For AlGa6InSb6As2 (Imm2), the mean nearest-neighbour distance should reach 2.589 Å, give or take 0.001 Å. The setting varied is the strain along [010] under uniaxial stress, and each run uses PET-OMat-S+D3(BJ) in UPET. Runs are available only at the following settings: -2.4, -1.6, -0.8 and 0 %.

The search starts at 0 %, which gives 2.593 Å. Going to -1.6 % is the natural next step, because the value is too high and stretching a crystal usually moves its atoms apart. The run at -1.6 % gives 2.586 Å. The last two runs, joined by a straight line, give an estimate of about -0.91 %. The next run therefore goes to -0.8 %, the nearest available setting, giving 2.590 Å. This is close enough to 2.589 Å, so no further runs are needed.